The task is to find the share of Se replaced by S at which the electron affinity of BiSbTeSe2 (single layer) reaches 4.75 eV, within 0.01 eV. We answer this with PBE calculations in VASP 6.6.1. We did not relax the structures with the same method: that step was done with PBEsol. The workflow can run calculations only at 0, 50, 75 and 100 %.

We start at 100 % and obtain 4.78 eV. The first run used the setting at one end of the available range, and its result was too high. That leaves only the settings on one side, so the workflow moves on to 50 %, which gives 4.70 eV. Fitting a straight line to the last two runs places the target at about 81 %. We take 75 %, the nearest available setting, which yields 4.75 eV. With that, the target is reached within the tolerance and the workflow stops.